Finding an ionisation energy match among films that contain niobium

Target: ionisation energy of 7.85 eV, tolerance 0.10 eV, among 10 films that contain niobium. Ionisation energy is computed per candidate, using PBE in VASP.

Band gap of the candidates, from earlier calculations:

| candidate | crystal structure | film | band gap (eV) |
|---|---|---|---|
| TaNbSe3(010) | P2_1/m | 5.2 Å | 0.39 |
| Li2TaNbO6(010) | Amm2 | 10.0 Å | 2.98 |
| MgTaNbO6(100) | P4_2nm | 9.5 Å | 2.88 |
| NbBO4(110) | I4_1/amd | 4.4 Å | 2.50 |
| LiNbS3(11-20) | R3c | 12.6 Å | 0.95 |
| NbN(110) | I4_1md | 5.1 Å | 0.15 |
| Nb2O5(100) | C2/m | 6.5 Å | 1.95 |
| NbInO4(001) | P2/c | 10.4 Å | 2.54 |
| ScNbO4(001) | I4_1/a | 5.3 Å | 3.72 |
| Nb3N5(001) | Cmcm | 5.2 Å | 0.50 |

Earlier results for films that contain niobium show that a larger band gap mostly comes with a higher ionisation energy. This guides the choice of candidate. Starting with LiNbS3(11-20), the ionisation energy comes out as 6.09 eV. Result too low. Next candidate NbBO4(110), band gap 2.50 eV, larger than before. Result 7.84 eV. This crystal meets the target within tolerance. The search stops here.